Among 11 crystals with the zinc-blende structure, we look for a maximum zone-centre phonon frequency without LO shift of 121.25 cm⁻¹, allowing 20.00 cm⁻¹. Candidates are calculated one after another with PBEsol in GPAW 26.7.0. The candidates and their known mean atomic mass are as follows.

\begin{tabular}{lr}
\hline
candidate & mean atomic mass (u) \\
\hline
ZrC & 51.6 \\
GaSb & 95.7 \\
SiC & 20.0 \\
MgO & 20.2 \\
HgTe & 164.1 \\
TaC & 96.5 \\
NbC & 52.5 \\
ZnS & 48.7 \\
PtGe & 133.9 \\
GaGe & 71.2 \\
BN & 12.4 \\
\hline
\end{tabular}

In earlier results for crystals with the zinc-blende structure, candidates with a higher mean atomic mass were mostly those with a lower maximum zone-centre phonon frequency without LO shift. This informs which one we try next. The first result, for PtGe, is 235.54 cm⁻¹. To bring the value down, the search moves to a higher mean atomic mass and takes HgTe (164.1 u), which gives 110.37 cm⁻¹. The calculation for HgTe gives 110.37 cm⁻¹ and meets the target, so the search ends after two runs.